At which share of Bi replaced by Sb does the density of LaPtBi (half-Heusler) come to 10.222 g/cm³, to within 0.060 g/cm³? Calculations with MACE-MPA-0+D3(BJ) in MACE 0.3.16 are used to find out. Runs are limited to 0, 25, 50, 75 and 100 %.

A first calculation at 25 % yields 10.855 g/cm³. This is above the target. Since one run does not show which direction to take, a second run is made at 75 %. It gives 10.211 g/cm³. This is within the tolerance, and the search ends.